## A step-by-step search among crystals of space group P-3m1 for a target mean nearest-neighbour distance

Here is our question. Which of 9 crystals of space group P-3m1 has a mean nearest-neighbour distance of 3.010 Å, within 0.030 Å? We calculate the mean nearest-neighbour distance for one candidate at a time, using PBEsol in Quantum ESPRESSO. The mean atomic mass does not need to be calculated. The table below gives it for every candidate.

| candidate | mean atomic mass (u) |
|---|---|
| TaNb2CN2 | 68 |
| MgHfCu2O4 | 49 |
| Ba2NbSbTe6 | 125 |
| LaYSc2O6 | 41 |
| ZrHfTaN3 | 82 |
| LiAuSn2 | 110 |
| CoCuPd | 76 |
| TaNb2N3 | 68 |
| KAlMo2O8 | 32 |

The mean atomic mass is a good guide here. For crystals of space group P-3m1, earlier results show that a higher mean atomic mass mostly means a larger mean nearest-neighbour distance. We choose candidates with this in mind.

The search starts at MgHfCu2O4. There the mean nearest-neighbour distance is 1.863 Å. This falls short of the target. Next we look for a higher mean atomic mass. We take Ba2NbSbTe6, whose mean atomic mass is 125 u. It yields 3.025 Å. This is the crystal we were looking for. The search stops here.